Using pressure to adjust the effective electron mass of AlB3N4 (Pmm2)

The goal is an effective electron mass of 0.765 mₑ for AlB3N4 (Pmm2), with a tolerance of 0.010 mₑ. We vary the pressure and calculate each case with optB88-vdW in CP2K 2026.2. These results rest on structures relaxed with PBE+D3(BJ), which is another method than the one used here. The choice is restricted. Runs are possible at 0, 2, 4 and 8 GPa, and not at values in between.

The first run, at 0 GPa, gives 0.879 mₑ.

The first setting tried was the outermost one available. The value it produced was too high. Only one direction is left open. The next run uses 4 GPa and returns 0.685 mₑ.

Drawing a straight line through the last two results, we expect the target near 2.4 GPa. We run at 2 GPa, the closest setting available, and obtain 0.759 mₑ.

This meets the target of 0.765 mₑ within the tolerance. The search took three runs.